# Candidates from crystals of space group C2/m with a required effective hole mass

Among 12 crystals of space group C2/m, one with an effective hole mass of 1.259 mₑ (tolerance 0.100 mₑ) is sought. Candidates are calculated one after the other with PBE in CP2K.

Previous calculations have established the minimum direct gap of each candidate. These values are collected here.

\begin{tabular}{lr}
\hline
candidate & minimum direct gap (eV) \\
\hline
Rb2LaLuS4 & 2.4 \\
GaBiO3 & 1.7 \\
ZrHf3O8 & 3.6 \\
CsRbLi4Cl6 & 5.2 \\
Sr4NbBiO8 & 1.2 \\
YSc2Al2N5 & 1.6 \\
NaAg4Br5 & 1.3 \\
Sc2Si2O7 & 4.4 \\
Ga4GeO8 & 1.8 \\
CdPb3Se4 & 0.8 \\
LuScO3 & 3.8 \\
MgHfZnSe4 & 1.2 \\
\hline
\end{tabular}

The choice of candidates is guided by earlier results for crystals of space group C2/m, in which a larger minimum direct gap mostly came with a larger effective hole mass.

The first candidate is CdPb3Se4, and its effective hole mass comes out as 0.241 mₑ.

The result lies below the target. We therefore move to a larger minimum direct gap and calculate Rb2LaLuS4 (2.4 eV), which yields 0.611 mₑ.

Following a straight line through the last two results, the target should lie near a minimum direct gap of 5.2 eV. The closest remaining candidate, CsRbLi4Cl6 at 5.2 eV, gives 1.258 mₑ.

Since this is within the tolerance of the target, no further crystals need to be examined.